Search over pressure for a target lattice parameter a of NaLaZr2O6 (P4/mmm)

Which pressure gives NaLaZr2O6 (P4/mmm) a lattice parameter a of 4.0185 Å, within 0.0020 Å? Runs with LDA in VASP 6.6.1 settle it. Runs can be done only at 0, 2, 4 and 6 GPa.

A first calculation at 0 GPa yields 4.0358 Å.

The value so far is too high. Since pressure usually shortens the lattice parameters, the next setting is 2 GPa, which gives 4.0193 Å.

That meets the target 4.0185 Å within the tolerance. Search complete after two runs.